**Screening films with (100) faces that contain arsenic for a given ionisation energy**

This section looks for an ionisation energy of 2.50 eV, within 0.04 eV, among 11 films with (100) faces that contain arsenic. We compute the ionisation energy of each candidate separately, with PBE in CP2K 2026.2. For each candidate, the band gap is known from earlier work. The table collects these results.

```
candidate,crystal structure,film,band gap (eV)
K2PdAs2(100),Cmcm,13.2 Å,0.19
In5As2P3(100),Imm2,4.3 Å,1.76
Al6SbAsP4(100),–,"8 Å, Sb at the surface",1.21
CuAgAs2Te2(100),Pmn2_1,6.5 Å,0.69
Al3AsP2(100),–,"8 Å, As at the surface",1.30
GaIn2As2P(100),I-4m2,6.3 Å,0.46
Al6AsP4N(100),–,"8 Å, N at the surface",1.38
GaInSbAs(100),Pmm2,10.9 Å,0.41
Si2Ge2AsN3O2(100),–,"10 Å, As at the surface",1.34
In5AsP4(100),Imm2,4.2 Å,1.81
Al3As2N(100),I-4m2,3.8 Å,1.05
```

The choice follows a trend seen in earlier results for films with (100) faces that contain arsenic. Those with a larger band gap mostly have a higher ionisation energy.

1. The first candidate is In5As2P3(100). Its ionisation energy comes out at 5.25 eV.
2. The result is too high. We turn to a smaller band gap and choose K2PdAs2(100) (0.19 eV). It yields 2.50 eV.

This meets the target of 2.50 eV, so the search ends here.